**Formation energy of crystals of space group I-42m: search for a target value**

The search looks among 11 crystals of space group I-42m for one with a formation energy of -0.526 eV/atom, within 0.080 eV/atom. Candidates are calculated one by one with LDA in CP2K.

The table lists the volume per atom of each candidate from earlier calculations.

| candidate | volume per atom (Å³) |
|---|---|
| Mg2AlAgS4 | 21.3 |
| In4AsP3 | 25.5 |
| Al4GeSb2Te | 27.1 |
| LaYSc2O6 | 12.2 |
| AlCd2AgO4 | 13.8 |
| Cu2HgGeTe4 | 27.6 |
| Cs2HgSnTe4 | 36.7 |
| Mg2AlAgSe4 | 24.7 |
| RbLaSn2O6 | 13.1 |
| Al2GaInP4 | 21.0 |
| Cs2GaInSe4 | 30.1 |

Among crystals of space group I-42m, a larger volume per atom has mostly gone with a higher formation energy in earlier results. The search uses this to pick the next candidate.

The search starts with Cs2GaInSe4, which gives -0.925 eV/atom. Since the value is below the target, Cs2HgSnTe4 is chosen for its larger volume per atom of 36.7 Å³. Its result is -0.605 eV/atom. The search ends with this crystal, which meets the target of -0.526 eV/atom after two runs.